The task: find the strain along [0001] under uniaxial stress at which RbLuSe2 (R-3m) has a mean nearest-neighbour distance of 2.989 Å, to within 0.002 Å. We compute with PBE in VASP. The set of possible settings consists of -3, -1.5, 0, +1.5 and +3 % and nothing in between.

At 0 %, the first calculation yields 2.997 Å.

We know that stretching a crystal usually moves its atoms apart. With the current value too high, this points to -3 %, which yields 2.983 Å.

The last two runs, joined by a straight line, reach the target near -1.7 %. The run at -1.5 %, the nearest setting, returns 2.990 Å.

We accept this result, since it falls within the tolerance around the target 2.989 Å. The search ends after three runs.